The target is a volume per atom of 12.75 Å³ for Fe2CoNiPd2 (Amm2), with a tolerance of 0.01 Å³. The setting varied is strain along [010] under uniaxial stress, and each point is calculated with EAM in LAMMPS. No settings other than -1.5, 0, +1.5 and +3 % can be run.

At 0 %, the first calculation yields 12.68 Å³. Because stretching a crystal usually gives it more volume, a value that is too low points to +3 % as the next setting. That run gives 12.75 Å³. This is within the tolerance, so the search ends after two runs.